### A target volume per atom among crystals of three elements

We have 11 crystals of three elements. We want one whose volume per atom is 10.4 Å³, give or take 0.5 Å³. Candidates are calculated one by one with r2SCAN in VASP 6.6.1. The mean atomic mass is already known for every candidate. It is listed below.

```
candidate     structure  mean atomic mass (u)
Al3GaSb4          P-43m                 79.71
Mg2ZrO4          spinel                 29.12
FeNi2Si         Heusler                 50.33
SrPd2Sb2         P4/nmm                108.80
TaNb4C5            C2/m                 61.26
WPbO4              Pnna                 75.84
Zr2SiN4          spinel                 38.08
ScAsO4             Cmmm                 30.65
LiGaC      half-Heusler                 29.56
CeHfO4           P4/mmm                 63.77
BaPbF6             R-3m                 57.31
```

In crystals of three elements, mean atomic mass and volume per atom mostly move together. Those with a higher mean atomic mass tend to have a larger volume per atom. We choose with this in mind.

1. We begin with Zr2SiN4. It gives 11.8 Å³.
2. This is above the target. Next comes ScAsO4, whose mean atomic mass is lower: 30.65 u. It gives 10.6 Å³.

That is the crystal we wanted. It took two runs.